### Adjusting the pressure to obtain a target lattice parameter c for WMoO6 (Imma)

Calculations with r2SCAN in VASP were used to establish the pressure at which WMoO6 (Imma) attained a lattice parameter c of 7.8450 Å, with a tolerance of 0.0100 Å. The grid of settings comprised 0, 2, 4 and 6 GPa only.

The first run, at 0 GPa, gave 8.0392 Å.

The result was too high. It is known that pressure usually shortens the lattice parameters. The search therefore moved to 4 GPa, and this run gave 7.8923 Å.

A linear estimate from the last two runs placed the target near 5.3 GPa, so the next run was made at 6 GPa, the closest available setting. It gave 7.8446 Å.

This was within the tolerance, and the search ended.